Which of 12 films that contain aluminium has a surface energy of 1.40 J/m², within 0.04 J/m²? The surface energy is calculated for one candidate at a time with EAM in LAMMPS. The mean nearest-neighbour distance of each candidate, known from earlier calculations, is listed below.

```
candidate     crystal structure    film  mean nearest-neighbour distance (Å)
Al3Co(11-20)               R-3m   5.6 Å                                 2.50
ZrAl2(10-10)           P6_3/mmc  13.7 Å                                 2.78
Al3Cu(010)                 C2/m   7.0 Å                                 2.69
AlCu(11-20)             WC type   6.9 Å                                 2.54
Ti2AlCu(001)             P2_1/m   7.5 Å                                 2.64
AlPb(100)                  C2/m  10.6 Å                                 2.96
Al2CuAg(100)               Imm2   4.4 Å                                 2.66
Al2Cu(100)                 C2/m  15.9 Å                                 2.62
Al6Ni(11-20)               R-3m   7.1 Å                                 2.68
AlCo(110)             CsCl type  22.2 Å                                 2.41
Al3Cu2(0001)              P-3m1  15.0 Å                                 2.44
AlPt(110)                P4/mmm   9.1 Å                                 2.71
```

For films that contain aluminium, earlier results indicate that the surface energy mostly falls as the mean nearest-neighbour distance rises: a larger mean nearest-neighbour distance usually means a lower surface energy. This informs the selection.

The first calculation, of AlCo(110), yields 2.84 J/m². To lower the result, ZrAl2(10-10), with a larger mean nearest-neighbour distance of 2.78 Å, is calculated next: 1.16 J/m². The last two results, joined by a straight line, point to a mean nearest-neighbour distance near 2.73 Å. Among those left, AlPt(110) at 2.71 Å is closest, and it gives 0.97 J/m². The result for AlPt(110) moved away from the target, against the rule of thumb, so mean nearest-neighbour distance is not the only factor. To raise the result, Al2Cu(100), with a smaller mean nearest-neighbour distance of 2.62 Å, is calculated next: 1.38 J/m². It is thus the crystal sought, found after four runs.